**Screening films that contain yttrium by minimum direct gap**

The task is to find, among 13 films that contain yttrium, one with a minimum direct gap of 3.47 eV, to within 0.10 eV. Each candidate needs its own PBEsol calculation in GPAW 26.7.0.

For each candidate we already know the mean nearest-neighbour distance from previous calculations, as the table shows.

| candidate | crystal structure | film | mean nearest-neighbour distance (Å) |
|---|---|---|---|
| YCuTe2(11-20) | P3m1 | 6.4 Å | 2.6458 |
| YIn2N3(010) | Immm | 9.6 Å | 2.3088 |
| RbYCdAs2(010) | Cmc2_1 | 7.5 Å | 2.7589 |
| YTlBr4(010) | Cmmm | 5.2 Å | 2.8427 |
| YN(001) | rock salt | 9.7 Å | 2.3256 |
| YVO4(110) | I4_1/amd | 5.0 Å | 1.7946 |
| YNbSN2(11-20) | P-6m2 | 5.5 Å | 2.1009 |
| YVPb2O6(010) | Amm2 | 9.3 Å | 1.9701 |
| Y2SeC(11-20) | R-3m | 3.7 Å | 2.3585 |
| Y2Si2O7(010) | P2_1/c | 10.8 Å | 1.7404 |
| YAlN2(11-20) | R-3m | 6.4 Å | 1.9693 |
| YAsO4(110) | I4_1/amd | 10.0 Å | 1.8041 |
| Y4InN5(010) | Immm | 4.8 Å | 2.2662 |

For films that contain yttrium, previous calculations show that mean nearest-neighbour distance and minimum direct gap mostly move in opposite directions. A larger mean nearest-neighbour distance thus points to a smaller minimum direct gap, and we choose accordingly.

You start with YVPb2O6(010), which gives 2.53 eV. That is too low, so the next candidate has a smaller mean nearest-neighbour distance: Y2Si2O7(010), with 1.7404 Å. It gives 4.20 eV. The last two points suggest, on a straight line, a mean nearest-neighbour distance of roughly 1.8408 Å. Among the remaining crystals YAsO4(110) is closest, at 1.8041 Å. Its result is 3.49 eV. That matches the target of 3.47 eV, and the search ends after three runs.